Goal: find, among 10 crystals that contain indium, one with an effective electron mass of 0.384 mₑ (±0.020 mₑ). Each candidate is calculated in turn with PBEsol in GPAW. The structures were relaxed with PBE beforehand.

Each candidate's minimum direct gap, from earlier calculations:

```json
[
  {"candidate": "Sc3InO6 (Cm)", "minimum direct gap (eV)": 3.41},
  {"candidate": "AlIn2As2P (Cm)", "minimum direct gap (eV)": 0.40},
  {"candidate": "InB3O6 (C2)", "minimum direct gap (eV)": 3.45},
  {"candidate": "AlGaInP3 (P3m1)", "minimum direct gap (eV)": 0.97},
  {"candidate": "InAgMo2O8 (I-4)", "minimum direct gap (eV)": 0.80},
  {"candidate": "YIn4N5 (I4/m)", "minimum direct gap (eV)": 0.62},
  {"candidate": "InCu7O4 (C2/m)", "minimum direct gap (eV)": 0.63},
  {"candidate": "AlInCu2S4 (P-3m1)", "minimum direct gap (eV)": 1.46},
  {"candidate": "MgZnIn4O8 (F-43m)", "minimum direct gap (eV)": 1.40},
  {"candidate": "ZnIn2O4 (spinel)", "minimum direct gap (eV)": 1.08}
]
```

Among crystals that contain indium, those with a larger minimum direct gap have mostly had a larger effective electron mass in earlier results. That guides which candidate to try.

1. InB3O6 goes first and gives an effective electron mass of 0.597 mₑ.
2. Above the target. A smaller minimum direct gap is tried with Sc3InO6 (3.41 eV), which gives 0.573 mₑ.
3. Too high. A smaller minimum direct gap should help, so AlInCu2S4 (1.46 eV) comes next and yields 0.227 mₑ.

Short answer: no hit. If the results so far and the search rule hold, the wanted crystal should have its minimum direct gap between 1.46 eV and 3.41 eV, and the untried candidates all lie outside that range. Closest result: AlInCu2S4 with 0.227 mₑ.